We seek the number of layers at which MoS2 (P6_3/mmc) has an electron affinity of 4.383 eV (tolerance 0.006 eV). The electron affinity is calculated with r2SCAN, using VASP 6.6.1. The geometries used here come from relaxations with rev-vdW-DF2. Restrict the search to 1, 2, 3 and 4 layers, since these are the only settings at which runs can be carried out.

At 2 layers the result is 4.264 eV. Since the result falls short of the target and one run gives no direction, we next try 1 layer and obtain 4.259 eV. Wrong direction. The next run is on the other side, at 3 layers, and gives 4.334 eV. Since the last step did not go far enough, 4 layers is tried next, giving 4.379 eV. That is close enough to the target, so we stop here.